### Finding the strain along [100] under uniaxial stress that gives GeSnO4 (Cmmm) the minimum direct gap we want

Our task is to find the strain along [100] under uniaxial stress at which GeSnO4 (Cmmm) has a minimum direct gap of 0.56 eV, within 0.01 eV. We shall do this by running LDA calculations in FLEUR. Before these calculations, the crystal structures were relaxed with a different method, PBE. Only the following settings are available for the runs: -0.8, 0, +0.8 and +1.6 %.

Starting at 0 %, we obtain 0.51 eV. The value is too low, but with only one run we do not yet know which direction to take. A second run at −0.8 % gives 0.56 eV. This lies within the tolerance, so the search is finished after two runs.